r2SCAN calculations with VASP 6.6.1 locate the strain along [010] under uniaxial stress giving ScInN2 (Cm) a band gap of 1.810 eV (tolerance 0.006 eV). Before these calculations, each structure was relaxed with PBE. Calculations are available only at -2.25, -1.5, -0.75 and 0 %.

A first calculation at 0 % yields 1.879 eV. An end setting was tried first, and its result exceeded the target. Settings on one side are left, so −1.5 % is run next, yielding 1.807 eV. This meets the target of 1.810 eV within tolerance, ending the search after two runs.